## Pressure as a means to set the minimum direct gap of Cs2TiBr3Cl3 (R3m)

PBE calculations with Quantum ESPRESSO 7.5 locate the pressure giving Cs2TiBr3Cl3 (R3m) a minimum direct gap of 1.753 eV (tolerance 0.010 eV). All crystal structures had been relaxed with PBEsol prior to these calculations. Calculations are available only at 0, 1.5, 3 and 4.5 GPa.

A first calculation at 3 GPa yields 1.563 eV.

Too low, but the trend is not yet known. A second run at 0 GPa yields 1.751 eV.

This meets the target of 1.753 eV within tolerance, ending the search after two runs.